For Mo4Te3Se4S (P3m1), the aim is a mean nearest-neighbour distance of 2.564 Å, within 0.001 Å, and the biaxial strain in the (0001) plane needed for it is sought through calculations with PBE+D3(BJ) in GPAW. Runs could be performed at 0, +1, +2 and +3 % and at no other settings.

To begin with, a run at 0 % gives 2.557 Å. Here the value was too low, and stretching a crystal usually moves its atoms apart. The next setting chosen on that basis was +2 %, giving 2.570 Å. On a straight line through the two latest results, the target falls at about +1.1 %, and the run at +1 %, the nearest available setting, gives 2.563 Å. Since this is within the tolerance of the target value, the search was complete after three runs.